You want to know what pressure brings the density of FeCo2Ge (Heusler) to 8.72 g/cm³, give or take 0.02 g/cm³. I find out with PBE in GPAW 26.7.0. The available runs cover 0, 2.5, 5, 7.5 and 10 GPa, with nothing in between.

My first run is at 0 GPa. It gives 8.62 g/cm³. The value so far is too low. Since pressure raises the density, I move to 5 GPa, which gives 8.84 g/cm³. From the last two runs, a linear estimate gives about 2.3 GPa. The nearest available setting is 2.5 GPa, and there I get 8.73 g/cm³. This lies within the tolerance, so I stop the search.